Sought among 12 crystals that contain titanium: an elastic constant C12 of 75 GPa, within 2 GPa. Candidates are calculated one at a time with rigid-ion Morse in LAMMPS. Earlier calculations give the volume per atom of each candidate:

```
candidate            structure  volume per atom (Å³)
Ba3TiSn2O9              P4/mmm                  13.6
Ba2SrZrTi2O9             P-3m1                  13.2
Sr2TiSnO6                Fm-3m                  12.7
CaTiO3        cubic perovskite                  11.4
Zr2TiSiO8                  I-4                  10.5
Ba2SrTi3O9               P-3m1                  12.6
BaSrTiO4                  I4mm                  14.6
Sc4ZrTi2O12                R-3                  11.4
BaSr2TiSn2O9             P-3m1                  13.2
Ba3Ti2SnO9              P4/mmm                  13.2
ZrTiCoNiO6                  R3                  11.2
MgTiO3        cubic perovskite                  11.1
```

In earlier results for crystals that contain titanium, volumes per atom and elastic constants C12 mostly move in opposite directions: a larger volume per atom usually means a lower elastic constant C12. This guides the choice.

For Ba3Ti2SnO9, the first candidate, elastic constant C12 is 115 GPa. The value is above the target, so the next candidate has a larger volume per atom. This is BaSrTiO4 (14.6 Å³), which gives 76 GPa. Match found after two runs: this crystal meets 75 GPa within tolerance.